### Tuning the band gap of Mg6ZnCdO8 (P4/mmm) by biaxial strain in the (001) plane

At what biaxial strain in the (001) plane does Mg6ZnCdO8 (P4/mmm) have a band gap of 1.336 eV, within 0.008 eV? Calculations with PBE in VASP answer this. Calculations are available only at the following settings: -0.75, 0, +0.75 and +1.5 %.

Starting at 0 % yields 1.278 eV. The result falls short of the target. To find the direction, a second run follows at +1.5 % and yields 1.383 eV. The last two runs, joined by a straight line, point to roughly +0.83 %. +0.75 % is the closest setting available and yields 1.334 eV. With that, the result lies within the tolerance, and the search stops after three runs.

For reference, the runs appear here in the order in which they were made.

```
strain (%)	band gap (eV)
0	1.278
1.5	1.383
0.75	1.334
```